Among 12 crystals of three elements, we look for one with a density of 7.94 g/cm³, within 0.20 g/cm³. The density is calculated with PBEsol in GPAW 26.7.0 for one candidate after another.

For every candidate the mean atomic mass is known beforehand, and we list it below.

\begin{tabular}{lr}
\hline
candidate & mean atomic mass (u) \\
\hline
Ge3Sn3C2 (R3m) & 75 \\
TaW2C2 (P6\_3/mmc) & 115 \\
ZrNbN2 (P-6m2) & 53 \\
GaAlN2 (Cm) & 31 \\
Al2PN (P-4m2) & 25 \\
Mn2TeSe (R-3m) & 79 \\
ZrTiO4 (C2/m) & 34 \\
TiCo2Ag (Pmm2) & 68 \\
ZnGa2S4 (Cccm) & 48 \\
ZrCuSi2 (P4/nmm) & 53 \\
Ba4Si5Ge3 (C2) & 76 \\
WMoSi4 (Pmmn) & 65 \\
\hline
\end{tabular}

For crystals of three elements, earlier results suggest that mean atomic mass and density mostly rise together. A candidate with a higher mean atomic mass is therefore likely to have a higher density, and we choose accordingly.

The search opens with TaW2C2. Its density is 15.46 g/cm³. This is too high, so we turn to a crystal with a lower mean atomic mass: ZrNbN2, whose mean atomic mass is 53 u. It gives 8.02 g/cm³. This crystal meets the requirement, which completes the search.